We look for the biaxial strain in the (0001) plane that brings the in-plane stress of ScGe2SbTe5 (P3m1) to -1.332 GPa within 0.200 GPa, calculating with rev-vdW-DF2 in VASP. Calculations are available only at the following settings: -3, -1.5, +1.5 and +3 %.

A first calculation at +3 % returns 2.179 GPa.
Because more stretching needs more tensile stress, a result that is too high tells us which side to search next. The protocol takes -1.5 % and obtains -1.307 GPa.
The deviation from the target is now within the tolerance. The search therefore ends after two runs.